This search covers 8 crystals that contain tin. The target band gap is 1.524 eV, within 0.060 eV. Candidates are calculated one after the other with r2SCAN+rVV10 in the unnamed plane-wave code. The crystal structures were relaxed beforehand with PBE, a different method.

For every candidate, the mean atomic mass is known in advance. It is listed below.

| candidate | structure | mean atomic mass (u) |
|---|---|---|
| SiSn3O8 | Pmmm | 42.7 |
| NiSnBi2O6 | Cm | 69.1 |
| FeSnBi2O6 | Cm | 68.9 |
| SrFe2SnO6 | P4/mmm | 41.4 |
| SiGeSnN4 | Cm | 39.4 |
| SrCaSn2O6 | Pmm2 | 46.1 |
| CuPd5Sn2 | Pmm2 | 104.1 |
| CuAu5Sn2 | Pmm2 | 160.7 |

Guide for the search: in earlier results for crystals that contain tin, the band gap is mostly smaller where the mean atomic mass is higher. The search starts with NiSnBi2O6. Result: 0.959 eV. Too low. So the next candidate has a lower mean atomic mass. This is SiGeSnN4, at 39.4 u. Result: 1.519 eV. This is the crystal we were looking for. No further candidate is needed.